Finding the share of C replaced by Ge at which SiC (zinc blende) reaches a target lattice parameter a

To locate the share of C replaced by Ge at which SiC (zinc blende) attains a lattice parameter a of 5.267 Å within 0.060 Å, we performed r2SCAN calculations in VASP 6.6.1 at several settings. The setup permits computations at 0, 25, 75 and 100 %, and no further settings are included in the series.

We begin at 0 %, where the calculation yields 4.355 Å. With the first run placed at the outermost setting and its result below the target, every remaining candidate lies on one side. The next step is 75 %, and it gives 5.243 Å. With this value inside the tolerance, the search is complete after two runs.